**Which of the crystals that contain ruthenium has the maximum atomic spin moment we want**

Out of 11 crystals that contain ruthenium, which one has a maximum atomic spin moment of 1.1 μB, within 0.1 μB? We calculate maximum atomic spin moment one candidate at a time with PBE in Quantum ESPRESSO. For the structures, we started from ones relaxed with PBEsol. The table below collects the density of states near the Fermi level of the candidates, as found in earlier calculations.

| candidate | DOS within 0.2 eV of the Fermi level (states/eV per atom) |
|---|---|
| ScRuBi2O6 (P4/mmm) | 0.342 |
| CoRu (Cmmm) | 1.542 |
| Fe6Ru (C2/m) | 0.931 |
| VCo4Ru5 (P4/mmm) | 1.345 |
| CoNiRu2 (Pmmm) | 1.221 |
| RuGe2 (I4/mmm) | 0.912 |
| Co8NiRu (P3m1) | 0.915 |
| SrRuO3 (cubic perovskite) | 0.497 |
| AlRuBi2O6 (R-3) | 0.434 |
| SrRu2PbO6 (Imm2) | 0.415 |
| CoRu (CsCl type) | 1.716 |

So to pick the next candidate, we lean on what earlier results show for crystals that contain ruthenium: those with a higher density of states near the Fermi level mostly have a larger maximum atomic spin moment.

Our first calculation is for ScRuBi2O6, and it gives 0.7 μB. Since the result is below the target, we pick SrRuO3 with its higher density of states near the Fermi level of 0.497 states/eV per atom. That gives 0.9 μB. This is too low. A crystal with a higher density of states near the Fermi level is next. This is RuGe2, with a density of states near the Fermi level of 0.912 states/eV per atom. It gives 0.2 μB. So RuGe2 took us further from the target, even though density of states near the Fermi level said otherwise. Density of states near the Fermi level is only a rough guide, and the search continues. Since the result is below the target, we pick CoRu (Cmmm) with its higher density of states near the Fermi level of 1.542 states/eV per atom. That gives 1.8 μB. A linear estimate from the last two runs points to a density of states near the Fermi level of around 1.266 states/eV per atom. So next is CoNiRu2, at 1.221 states/eV per atom, and the result is 1.0 μB. So the search stops here: this crystal is the one, found after five runs.